# Choosing the biaxial strain in the (001) plane that gives NbAlPb2O6 (Pmm2) a target mean nearest-neighbour distance

The task: find the biaxial strain in the (001) plane at which NbAlPb2O6 (Pmm2) has a mean nearest-neighbour distance of 2.044 Å, give or take 0.003 Å. Each trial is a PET-MAD-S 1.6 calculation run in UPET 0.3.1. For this exercise, a calculation can be done at -1.5, -0.75, 0, +0.75 and +1.5 %, but not in between or beyond these values.

Run one is at 0 % and yields 2.031 Å.

With the result too low, we use a piece of physics: stretching a crystal usually moves its atoms apart. That puts the next setting at +0.75 %, and the calculation gives 2.043 Å. That is within the tolerance of the target, so no further runs are needed.